It is to be found which of 10 crystals of four elements reaches a band gap of 2.79 eV to within 0.10 eV. For this, PBEsol calculations in GPAW are run on one candidate at a time. Relaxation of the crystal structures was carried out earlier with r2SCAN.

Known values of the mean atomic mass are available for every candidate, as listed here.

| candidate | mean atomic mass (u) |
|---|---|
| In4BiSbP2 (Pm) | 106.50 |
| MgPb4Se2S3 (Cm) | 110.72 |
| CuAu3Sn2Sb2 (P2) | 141.92 |
| Zn2BeTeS2 (Imm2) | 55.25 |
| Ti2NbMoO8 (C222) | 34.38 |
| GaIn5Sb5As (Cm) | 110.63 |
| Ga3SbAsP (P3m1) | 72.80 |
| Si4GeSnN8 (Pm) | 29.70 |
| Al2GaAsP2 (I-4m2) | 43.43 |
| KScHf2O6 (Amm2) | 53.70 |

Among crystals of four elements, a higher mean atomic mass has mostly been found together with a smaller band gap in earlier results. The choice of the next candidate is guided by this. A first calculation was made for In4BiSbP2, giving 0.00 eV. To bring the result up, a candidate with a lower mean atomic mass is needed. The next calculation is for Si4GeSnN8, with a mean atomic mass of 29.70 u, and gives 2.80 eV. The target of 2.79 eV is met by this crystal, so the search is ended here.